Which of the crystals that contain zirconium has the desired mean nearest-neighbour distance

This section searches 9 crystals that contain zirconium for one with a mean nearest-neighbour distance of 3.01 Å, to within 0.02 Å. Candidates are calculated one at a time with PBE in VASP 6.6.1. The known values of the mean atomic mass for the candidates are collected in the following table.

| candidate | structure | mean atomic mass (u) |
|---|---|---|
| BaZrAl4SiGe3 | Pm | 58.25 |
| BaZrSi2Ge2 | Imm2 | 71.66 |
| ZrRuSn2O6 | R3m | 52.57 |
| Lu2Zr3Al3 | Amm2 | 88.07 |
| ZrNbSi4 | F222 | 49.41 |
| Mg2ZrTiO6 | P4/mmm | 28.37 |
| ZrHfPtP | P2_1/m | 123.94 |
| Zr4Hf3N7 | Immm | 71.32 |
| Zr4SeS7 | R3m | 55.69 |

Earlier results suggest a useful rule for crystals that contain zirconium: where the mean atomic mass is higher, the mean nearest-neighbour distance is mostly larger as well. The search followed this rule in choosing candidates.

The first calculation is made for Zr4SeS7 and gives 2.58 Å. As this is below the target, the next candidate is Lu2Zr3Al3, whose mean atomic mass of 88.07 u is higher. Its calculation yields 3.01 Å. The search is complete with Lu2Zr3Al3, which reaches 3.01 Å and so meets the target of 3.01 Å after two runs.